The biaxial strain in the (0001) plane at which GaInCu2O4 (P-3m1) reaches a target minimum direct gap

We ask at which biaxial strain in the (0001) plane the minimum direct gap of GaInCu2O4 (P-3m1) reaches 0.830 eV within 0.009 eV, and answer this with PBE calculations in FLEUR. We compute this quantity only at -2.4, -1.2, 0, +1.2 and +2.4 %.

The search begins at 0 %, which yields 0.860 eV. This is too high, and a single run does not show which way to go, so we add a second run at −2.4 %, which gives 0.921 eV.

From a linear estimate, the target lies at about +1.2 %. The nearest setting we can use is +1.2 %, and it yields 0.813 eV. The results for 0 % and +1.2 % enclose the target of 0.830 eV, but the available settings do not allow a closer approach. The nearest result comes from +1.2 % and equals 0.813 eV. Linear interpolation gives an estimate of about +0.8 % for the target.